For Ga2SeS (single layer), which biaxial strain in its plane gives an ionisation energy of 5.906 eV, within 0.005 eV? I find out by running PBE+SOC calculations in GPAW 26.7.0. I took crystal structures that had already been relaxed with PBE. Keep in mind that the calculations cover just 0, +1, +2 and +3 %. Values in between were not computed.

My first run, at 0 %, gives 5.982 eV. My first run already used a setting at one end of the range, and its value came out too high. That leaves only settings on one side, so I try +2 % next. It gives 5.905 eV. That is close enough to 5.906 eV, and the search ends. Between the runs, an interpolation puts the exact value of 5.906 eV at about +1.97 %.